We want to find the share of Sb replaced by As at which the lattice parameter c of AlGa3Sb4 (Amm2) comes to 11.7974 Å, to within 0.0500 Å, and use r2SCAN calculations in VASP for this purpose. The calculations can only be run at the following settings: 0, 25, 50, 75 and 100 %.

The search begins at 100 %, where the value is 11.3270 Å. Since the first run, made at the end of the range, gave a value that was too low, every setting that could raise it lies on the same side. We take 75 % next and find 11.5893 Å. Drawing a straight line through the last two results, we expect the target near 55 %. We run the closest available setting, 50 %, and obtain 11.8204 Å. The result therefore meets the target of 11.7974 Å within the tolerance, and we end the search.